Selecting one of the crystals that contain germanium by its effective electron mass

The aim is to find, among 11 crystals that contain germanium, one with an effective electron mass of 0.515 mₑ ± 0.010 mₑ. Candidates are calculated one by one with PBEsol in GPAW.

The following table gives the band gap of every candidate. The values come from earlier calculations.

```
candidate              band gap (eV)
NbRhGe (half-Heusler)          0.626
GeC (wurtzite)                 2.257
SiGe (P-3m1)                   0.375
Hf4SiGeSn2O16 (P-4m2)          3.213
Si5GeN8 (Cc)                   4.096
SiGe2SnO8 (Imm2)               1.708
CaMgGe (half-Heusler)          0.641
GeSnO4 (P2_1/m)                1.301
Hf2Si3GeN8 (Pm)                2.115
Sr3GeTe (P3m1)                 0.408
Mg2Ge2SbAs2P (C2)              0.666
```

The choice is guided by earlier results for crystals that contain germanium. In these, the effective electron mass is mostly larger where the band gap is larger.

A first calculation on NbRhGe gives 0.195 mₑ. This is too low. A crystal with a larger band gap is next: Hf4SiGeSn2O16, with 3.213 eV. It gives 0.479 mₑ. Too low. Next is Si5GeN8, whose band gap is larger at 4.096 eV. The result is 0.508 mₑ. This meets the target of 0.515 mₑ. The search ends here.